The question addressed here is at which pressure the lattice parameter b of Hf2WMoN4 (C2/m) reaches 2.936 Å, within 0.001 Å. It is answered by PBE calculations in CP2K. The set of settings at which runs are possible is limited to 0, 1.5, 3 and 4.5 GPa.

Starting at 0 GPa, the calculation returns 2.942 Å.

The current value is too high. It is known that pressure usually shortens the lattice parameters. The search therefore moves to 3 GPa, which yields 2.930 Å.

A linear estimate from the last two runs gives about 1.5 GPa. Since 1.5 GPa is the nearest available setting, it is used next, yielding 2.936 Å.

This value meets the target of 2.936 Å within the tolerance, and no further run is needed.